This entry determines the pressure at which GeO2 (rutile) attains a band gap of 4.51 eV, within a tolerance of 0.04 eV. The calculations use GLLB-SC and were run in GPAW 26.7.0. The crystal structures had previously been relaxed with LDA, and these calculations were made on the relaxed structures. The available settings are restricted to 0, 4, 8, 12 and 16 GPa, and no intermediate values can be computed.

The initial run is made at 4 GPa. It gives 4.05 eV.

As the result is too low and its dependence on the setting is not yet known, a second run is carried out at 12 GPa. The value obtained is 4.49 eV. This result agrees with the target of 4.51 eV within the tolerance, and the search ends after two runs.